Target: a volume per atom of 13.308 Å³, within 0.600 Å³, among 14 crystals of space group R-3m. Each candidate is calculated in turn with MACE-MPA-0 in MACE. The mean atomic mass of every candidate is already known and is listed below.

| candidate | mean atomic mass (u) |
|---|---|
| Al8C3N4 | 21 |
| Al3Ru | 46 |
| Y3GaN4 | 49 |
| Ti3N2 | 34 |
| CoCuSi4 | 39 |
| Ru2N | 72 |
| AgPd | 107 |
| RbIrS2 | 85 |
| Li6AgBiO6 | 32 |
| SrCdF4 | 46 |
| Cs5AuSb2 | 138 |
| Hf3Nb2C5 | 78 |
| CoNiSi2Ge2 | 53 |
| Rb2Sn2O3 | 65 |

As earlier results for crystals of space group R-3m show, a higher mean atomic mass usually means a larger volume per atom. Candidates are chosen with this in mind.

The first candidate is SrCdF4, and its volume per atom comes out as 15.349 Å³. With the result too high, the search moves to CoCuSi4, whose mean atomic mass is 39 u, a lower value. It yields 13.809 Å³. The crystal meets the requirement, so no further candidates are checked. Total: two runs.